We look for the share of Fe replaced by W that brings the volume per atom of Fe4Ni (Fmmm) to 11.56 Å³, allowing a deviation of 0.20 Å³. The runs are PET-OMat-S calculations carried out in UPET 0.3.1. Calculations are available only at 0, 12.5, 50, 87.5 and 100 %, so the answer has to be chosen from among these settings.

At 100 %, the first run gives a value of 15.13 Å³.
We started at one end of the available settings, and the value there is too high. Only the settings on the opposite side can help, so the next run uses 87.5 % and yields 14.64 Å³.
Drawing a straight line through the last two results, we expect the target near 9 %. We therefore run at 12.5 %, the closest available setting, and obtain 11.82 Å³.
The linear estimate from the last two runs is about 6 %, so the next run is at the nearest available setting, 0 %. It gives 11.42 Å³.
This is within the tolerance, so the search ends here after four runs.